## Finding the pressure that gives PtS (P4_2/mmc) a target change in volume per atom

For PtS (P4_2/mmc), the pressure is sought at which the change in volume per atom comes to -1.800 % (within 0.300 %). Calculations with PET-OMAD-S in UPET were used for this. The available settings are limited to 2.5, 5, 7.5 and 10 GPa.

The first run, at 10 GPa, gives -6.962 %.

A result that is too low at the edge of the range leaves only one direction open. Accordingly, 5 GPa was chosen next, giving -3.783 %.

From a straight line through the two most recent results, the target should be met near 1.9 GPa. The run was made at 2.5 GPa, the nearest possible setting, giving -1.886 %.

The result is close enough to the target of -1.800 %, and three runs were needed in total.

The runs are summarized in the following table, in chronological order.

| pressure (GPa) | change in volume (%) |
|---|---|
| 10 | -6.962 |
| 5 | -3.783 |
| 2.5 | -1.886 |